Among 12 crystals that contain iodine, we seek a band gap of 1.6 eV, allowing a deviation of 0.2 eV. Calculations with AM05 in SIESTA 5.4.2 proceed one candidate at a time.

For each candidate, the mean nearest-neighbour distance is already known from previous calculations. The table collects these values.

| candidate | mean nearest-neighbour distance (Å) |
|---|---|
| KI (rock salt) | 3.5651 |
| MgZnPI (P3m1) | 2.4456 |
| CsCu2I3 (Cmcm) | 2.8508 |
| Mg4IBr7 (Cm) | 2.6799 |
| SrTlI3 (Cmcm) | 3.2778 |
| Cs4IBr3 (Im-3m) | 3.8024 |
| MgCdAsI (R3m) | 2.6572 |
| ScP2S4I (P4/mmm) | 2.4122 |
| K2ICl (P4/mmm) | 3.4116 |
| Ca4IBr7 (Cm) | 2.9120 |
| K2InBiI6 (Fm-3m) | 3.3655 |
| Pb3As4P2I4 (P3m1) | 2.5530 |

Within crystals that contain iodine, a crystal with a larger mean nearest-neighbour distance mostly also has a larger band gap, according to earlier results. The choice of the next candidate rests on this.

1. The search starts with Mg4IBr7. Its band gap is 2.8 eV.
2. The value lies above the target. We therefore choose ScP2S4I, with a smaller mean nearest-neighbour distance of 2.4122 Å, and obtain 0.0 eV.
3. A straight line through the last two results puts the target at a mean nearest-neighbour distance of about 2.5652 Å. Among the remaining candidates, Pb3As4P2I4 comes nearest (2.5530 Å), and it gives 0.0 eV.
4. We are below the target and move to MgCdAsI, whose mean nearest-neighbour distance of 2.6572 Å is larger. This gives 0.2 eV.

This search does not reach its target of 1.6 eV. After four runs, the results and the guiding rule confine the mean nearest-neighbour distance of the wanted crystal to values between 2.6572 Å and 2.6799 Å, a range that no untried candidate occupies. The value nearest to it is 2.8 eV, obtained for Mg4IBr7.